Finding the shear strain between [001] and [110] that gives AlN (rock salt) a target minimum direct gap

The question addressed here is what shear strain between [001] and [110] gives AlN (rock salt) a minimum direct gap of 5.40 eV, to within 0.02 eV. Each step is a calculation with PBEsol+D3, carried out in PySCF. The calculations use structures previously relaxed with a different method, PBEsol. The available settings are limited to 0, +1.2, +2.4 and +3.6 %.

The first run, at 0 %, gives 5.59 eV.

The first run used a setting at one end of the available range, and its value was too high. Only settings on one side therefore remain, and the next is +2.4 %, which gives 5.39 eV.

The result falls within the tolerance, which completes the search.

An interpolation between the calculated points places exactly 5.40 eV at about +2.28 %.